The question was which of 11 crystals of space group P-3m1 would reach a density of 3.48 g/cm³, to within 0.30 g/cm³. To answer it, the density was calculated for one candidate after another with TPSS, using VASP. For all candidates, the mean atomic mass was already available, as shown in the table.

| candidate | mean atomic mass (u) |
|---|---|
| Mg2CdBi2 | 115.8 |
| Ti3RuOs2 | 104.2 |
| TiMoN2 | 43.0 |
| In3Pt2 | 146.9 |
| Hf2SeN2 | 92.8 |
| SrMg2Bi2 | 110.8 |
| Si2Ge | 42.9 |
| LaAl2Pb2 | 121.5 |
| MgBe2N2 | 14.1 |
| Al2InNi3 | 57.5 |
| Li6I3N | 43.6 |

For crystals of space group P-3m1, earlier results had shown that a higher mean atomic mass mostly went with a higher density. The next candidate was chosen with this in mind. First, Ti3RuOs2 was calculated, giving a density of 11.91 g/cm³. The value was too high. The next candidate therefore had a lower mean atomic mass: MgBe2N2, with 14.1 u, which gave 3.03 g/cm³. Because the result was too low, the search turned to a higher mean atomic mass. Si2Ge, with a mean atomic mass of 42.9 u, gave 3.35 g/cm³. This identified the crystal that had been sought, so no more candidates were checked.